The aim is to find, among 13 crystals that contain mercury, one with a minimum direct gap of 0.262 eV to within 0.030 eV. Candidates are calculated one after another using PBEsol in VASP. Known values of the mean atomic mass for all candidates appear in the table below.

\begin{tabular}{lr}
\hline
candidate & mean atomic mass (u) \\
\hline
Cd4HgTe4Se (Imm2) & 124.0 \\
MgHgTe2 (R3m) & 120.0 \\
ZnHgPbSe3 (P3m1) & 118.3 \\
Zn3HgSeS3 (R3m) & 71.5 \\
HgH2 (rutile) & 67.5 \\
Zn2HgSe2S (Imm2) & 86.9 \\
Cu6Hg3As4S12 (R3) & 66.7 \\
ZnCd2HgS4 (Cm) & 77.4 \\
MgHgS2 (R3m) & 72.3 \\
GaAgHg2S4 (Pmn2\_1) & 88.4 \\
Hg2Ge2N3Cl3 (R3) & 69.5 \\
GaInHgTe4 (Aem2) & 127.9 \\
AlAgHg2S4 (I-42m) & 83.0 \\
\hline
\end{tabular}

Guided by earlier results for crystals that contain mercury, in which a higher mean atomic mass mostly came with a smaller minimum direct gap, the search picks its candidates accordingly.

1. For the first candidate, HgH2, the minimum direct gap comes out as 2.549 eV.
2. Since the result exceeds the target, the next candidate is GaInHgTe4, with a higher mean atomic mass of 127.9 u. Its result is 0.262 eV.

In total two runs were needed to find the crystal that was looked for.